### The band gap of crystals of two elements and the search for a given value

I searched 11 crystals of two elements for a band gap of 2.2 eV, allowing 0.3 eV. The calculations were made with BLYP in the unnamed plane-wave code, one candidate after another.

For all candidates the mean atomic mass was already available, as follows:

```
candidate     structure  mean atomic mass (u)
SrF2           fluorite                 41.87
SrTe          rock salt                107.61
LiF           rock salt                 12.97
CoAl          CsCl type                 42.96
HgTe          rock salt                164.09
Ag2O              Pn-3m                 77.25
AlN         zinc blende                 20.49
InAs        zinc blende                 94.87
MgO           rock salt                 20.15
Rb2S       antifluorite                 67.67
CdTe        zinc blende                120.00
```

For crystals of two elements, earlier results indicate that the band gap is mostly smaller where the mean atomic mass is higher. The choice of candidates followed this.

1. The search began with SrF2, which gave 7.0 eV.
2. The result being too high, the next candidate was CdTe, which has a higher mean atomic mass (120.00 u). It gave 0.3 eV.
3. A linear estimate from the last two results gives a mean atomic mass of about 97.84 u. The closest remaining candidate is InAs, with 94.87 u, which gave 0.0 eV.
4. This went against the rule of thumb: with InAs, the value moved further from the target. Evidently the mean atomic mass is not the only factor, and I continued. To bring the value up, the next crystal needed a lower mean atomic mass. I took Rb2S, with 67.67 u, and the result was 2.1 eV.

This is the crystal sought. The search took four runs in total.